This section searches 12 crystals of space group R-3 for a band gap of 3.594 eV, within 0.200 eV. Calculations are done individually with VASP 6.6.1, using G0W0@PBEsol. The calculations were performed on structures previously relaxed with PBE. Candidates and their known mean atomic masses:

```
candidate  mean atomic mass (u)
AlGaF6                     26.3
La2TeO6                    55.7
Li2WGeO6                   36.6
MgSiO3                     20.1
LiBiO3                     52.8
MgTiO3                     24.0
Al2O3                      20.4
La2WO6                     62.0
Na2TaNbO6                  41.6
La2MoO6                    52.2
HfWH2O6                    46.0
LiNbO3                     29.6
```

The selection uses a trend from earlier results for crystals of space group R-3: where the mean atomic mass is higher, the band gap is mostly smaller. Starting with MgTiO3, the result is 5.643 eV. Above target. Next is Li2WGeO6, with a higher mean atomic mass (36.6 u). Result: 4.076 eV. From a straight line through the two most recent results, the target lies at a mean atomic mass of about 40.5 u. The next run is therefore Na2TaNbO6 (mean atomic mass 41.6 u), giving 3.522 eV. With this result the target of 3.594 eV is met. This is the crystal sought.